Here the aim is to find, among 12 crystals of space group P4/mmm that contain oxygen, one with a bulk modulus of 164.9 GPa, within 3.0 GPa. The calculations use MACE-MPA-0 in MACE and cover one candidate at a time. The table below lists the formation energy of each candidate. These values come from earlier calculations.

| candidate | formation energy (eV/atom) |
|---|---|
| Mg2HfTiO6 | -2.70 |
| LaYTi2O6 | -3.24 |
| CaAl2PbO6 | -2.36 |
| KLaNb2O6 | -2.82 |
| Mg2ZnCuO4 | -1.93 |
| RbLaSn2O6 | -2.25 |
| Sr2TiBiO6 | -2.52 |
| K2TaNbO6 | -2.70 |
| Ba2NbAsO6 | -2.51 |
| CdPdO2 | -0.65 |
| BaPdO2 | -1.64 |
| KSn2BiO6 | -1.61 |

Earlier results for crystals of space group P4/mmm that contain oxygen show that those with a higher formation energy mostly have a lower bulk modulus. This guides the choice.

The first calculation is for KSn2BiO6. Its bulk modulus is 141.8 GPa. This is too low. So the next candidate should have a lower formation energy. It is Mg2ZnCuO4, with a formation energy of -1.93 eV/atom. It gives 165.7 GPa. So this crystal meets the target of 164.9 GPa. The search stops.